Determination of the strain along [0001] under uniaxial stress at which MgZnO2 (R-3m) attains a specified static permittivity

The aim is to find the strain along [0001] under uniaxial stress at which MgZnO2 (R-3m) has a static permittivity of 15.88, to within 0.04. Calculations were performed with PBEsol using VASP. The search is restricted to the computed settings, namely -2.25, -1.5, -0.75 and 0 %.

The first run, at 0 %, gives 16.20. A value that is too high at the outermost setting leaves only one direction open. This was the outcome of the first run, and the search continued with -1.5 %, which gave 15.65. A linear estimate from the last two results places the target near -0.87 %. The closest setting, -0.75 %, gives 15.89. As the result falls within the tolerance, the search is complete.